The question is which of 8 antimony-doped crystals has a substitution energy of 4.52 eV, within 0.10 eV. The substitution energy is calculated for one candidate at a time with MACE-MPA-0 in MACE 0.3.16.

For each candidate, the table below gives the distance to the site's neighbours obtained in previous calculations.

| candidate | crystal structure | defect | mean distance to neighbours (Å) |
|---|---|---|---|
| KMgF3 | cubic perovskite | Sb-doped, cell of 35 atoms | 2.2467 |
| Zn2CdS3 | P3m1 | Sb-doped, cell of 24 atoms | 2.6759 |
| ZnHg2Te3 | Cm | Sb-doped, cell of 24 atoms | 2.7586 |
| Si2GeSnC2 | Imm2 | Sb-doped, cell of 30 atoms | 2.1456 |
| HgS | P3_221 | Sb-doped, cell of 24 atoms | 2.6802 |
| MgHgTeSe | R3m | Sb-doped, cell of 28 atoms | 2.8026 |
| Mg5ZnO6 | P2/m | Sb-doped, cell of 48 atoms | 2.2877 |
| FeSe2 | Pnnm | Sb-doped, cell of 24 atoms | 2.5206 |

The selection relies on a trend found earlier for antimony-doped crystals: a larger distance to the site's neighbours mostly accompanies a lower substitution energy.

1. The first candidate is Sb-doped HgS, whose substitution energy comes out as 0.82 eV.
2. This is too low, so a crystal with a smaller distance to the site's neighbours is taken next: Sb-doped KMgF3, with a distance to the site's neighbours of 2.2467 Å. It gives 6.30 eV.
3. The result exceeds the target. The next candidate is therefore Sb-doped FeSe2, whose distance to the site's neighbours is larger at 2.5206 Å. Its result is 0.57 eV.
4. By a linear estimate, the target corresponds to a distance to the site's neighbours of about 2.3318 Å. The candidate nearest to this, Sb-doped Mg5ZnO6 at 2.2877 Å, yields 4.51 eV.

With this result the search among the crystals is complete, after four runs.